# Matching a wanted minimum direct gap among crystals that contain sulfur

The search covers 12 crystals that contain sulfur, looking for one with a minimum direct gap of 2.87 eV, within 0.07 eV. Each candidate is calculated separately with LDA in SIESTA. These calculations start from structures that had already been relaxed with PBE.

For each candidate, the table below gives its mean atomic mass, which is known beforehand.

```
candidate	mean atomic mass (u)
ZnPbSeS (Pmm2)	95.90
Zn4CdS5 (I-4m2)	53.42
ZrSO (P2_13)	46.43
MgZn4S5 (R3m)	44.61
ZnCd2SeS2 (P3m1)	72.22
Na2In2GeS6 (Cc)	49.15
BaFe2S4 (I4/m)	53.89
Pb2SeS (R-3m)	131.36
Zn3Cd3TeSe3S2 (P31m)	80.17
Y4CdAs4S (R3m)	79.98
MgCd2SeS2 (P3m1)	65.37
CsLiS2 (P3m1)	50.99
```

The search is guided by earlier results for crystals that contain sulfur, in which a higher mean atomic mass usually came with a smaller minimum direct gap. Calculated first, MgCd2SeS2 yields a minimum direct gap of 0.95 eV. Since the result is too low, the search turns to ZrSO, whose mean atomic mass is lower at 46.43 u. Its result is 2.91 eV. This is the crystal the search was looking for, found after two runs.